# Screening crystals of four elements for a chosen formation energy

Using r2SCAN in GPAW, we calculate the formation energy of 10 crystals of four elements one at a time until we find one that reaches -0.5410 eV/atom within 0.1000 eV/atom.

The following table summarises the mean nearest-neighbour distance for all candidates, as obtained in earlier calculations.

<table>
<tr><th>candidate</th><th>structure</th><th>mean nearest-neighbour distance (Å)</th></tr>
<tr><td>ZnAlSbSe</td><td>R3m</td><td>2.5121</td></tr>
<tr><td>HfTi2NbSi4</td><td>Pmmm</td><td>2.6032</td></tr>
<tr><td>LaAl2BiO6</td><td>P-3m1</td><td>1.9646</td></tr>
<tr><td>NaCu4Se3S</td><td>P3m1</td><td>2.4105</td></tr>
<tr><td>Na2ZnHgH6</td><td>Fm-3m</td><td>1.9935</td></tr>
<tr><td>Ba2TiSnO6</td><td>Amm2</td><td>2.1318</td></tr>
<tr><td>Ti4AlAsC2</td><td>P-6m2</td><td>2.2882</td></tr>
<tr><td>InCuPdBi</td><td>P3m1</td><td>2.6916</td></tr>
<tr><td>Al2GaIn5Se8</td><td>C2</td><td>2.5860</td></tr>
<tr><td>K2CaC2O6</td><td>R-3m</td><td>1.6614</td></tr>
</table>

Among crystals of four elements, a larger mean nearest-neighbour distance has mostly gone together with a higher formation energy in earlier results. We use this trend to decide which candidate to try next.

1. The first candidate is Al2GaIn5Se8, and the calculation gives a formation energy of -0.6697 eV/atom.
2. Since the value is too low, the search turns to a larger mean nearest-neighbour distance, choosing HfTi2NbSi4 (2.6032 Å). It gives -0.4506 eV/atom.

Since this is within the tolerance of the target, this crystal is the one we were looking for.